### Screening of crystals of space group Pmm2 that contain selenium by mean nearest-neighbour distance

The aim was to find which of 14 crystals of space group Pmm2 that contain selenium had a mean nearest-neighbour distance of 2.7591 Å, within 0.0200 Å. The mean nearest-neighbour distance was calculated with SevenNet-0 in SevenNet 0.13.0 for one candidate at a time.

The table below gives the known mean atomic mass of each candidate.

```
candidate,mean atomic mass (u)
TiSnSeO2,55.51
CsTiSeO,68.94
CdHgTeSe,129.89
Zn3Cd3SeS5,64.39
SrTiSeO2,49.29
Ta3NbSe10,101.82
Hg2Pb2Te2SeS,147.73
Ge8Te3Se3S2,79.05
Mg3Cd3SeS5,54.12
ZnHgTeSe,118.14
ZnCdSeS,72.21
ZrHf3Se8,104.87
PdPtTeSe,127.02
Sn8Te3Se3S2,102.09
```

In earlier results for crystals of space group Pmm2 that contain selenium, crystals whose mean atomic mass was higher mostly also had a larger mean nearest-neighbour distance. Candidates were chosen with this in mind.

The first candidate was Ta3NbSe10, whose mean nearest-neighbour distance came out as 2.4940 Å.

As the value fell short of the target, the next candidate was Hg2Pb2Te2SeS, whose mean atomic mass was higher at 147.73 u. The result was 2.7846 Å.

Being too high, the result led to the choice of CdHgTeSe, a crystal with a lower mean atomic mass of 129.89 u, which yielded 2.7599 Å.

This crystal satisfied the requirement of 2.7591 Å, and the search closed after three runs.